Finding the pressure that gives ReSnS4 (P2/m) a chosen lattice parameter c

At which pressure does the lattice parameter c of ReSnS4 (P2/m) reach 6.4033 Å, within 0.0040 Å? Calculations with r2SCAN+rVV10 in VASP answer this. Calculations are available only at the following settings: 0, 2, 4 and 6 GPa.

A first run at 0 GPa yields 6.4803 Å. The value so far is too high. Since pressure usually shortens the lattice parameters, the next setting should lie on the side this indicates, so we try 4 GPa. It gives 6.4262 Å.

If we draw a straight line through the last two results, it meets the target near 5.7 GPa. We run at 6 GPa, the closest setting available, and obtain 6.4044 Å. This is within the tolerance of the target, so the search ends here.